This search goes through 13 sheets that contain antimony to find one with an ionisation energy of 5.309 eV, within 0.040 eV. Candidates are calculated one by one with PBE, using GPAW 26.7.0. Before these calculations, the structures had been relaxed with PBEsol, which is a different method.

Each candidate's band gap is known from earlier calculations. The values are:

\begin{tabular}{lr}
\hline
candidate & band gap (eV) \\
\hline
Bi2Sb4Te9 & 0.7 \\
Bi3SbTe3Se3 & 0.5 \\
Bi3SbTeSe5 & 0.8 \\
Sb2Se3 & 0.8 \\
BiSb3Se2S4 & 0.8 \\
Sb2Te2Se & 0.7 \\
BiSb3Te2Se4 & 0.9 \\
InSbS3 & 1.4 \\
Sb2As2Te3S3 & 0.3 \\
In2Sb4Te9 & 0.2 \\
In2SbAsTe3Se3 & 0.5 \\
HgSbSe3 & 0.6 \\
BiSb3Te2Se2S2 & 0.6 \\
\hline
\end{tabular}

For sheets that contain antimony, earlier results give a useful rule: when the band gap is larger, the ionisation energy is mostly higher too. The choice below follows this rule.

We start with BiSb3Se2S4, which gives 5.849 eV. This is too high, so the next candidate should have a smaller band gap. We take Bi3SbTe3Se3, whose band gap is 0.5 eV. It gives 5.284 eV. This crystal meets the target of 5.309 eV within the tolerance. The search ends here, after two runs.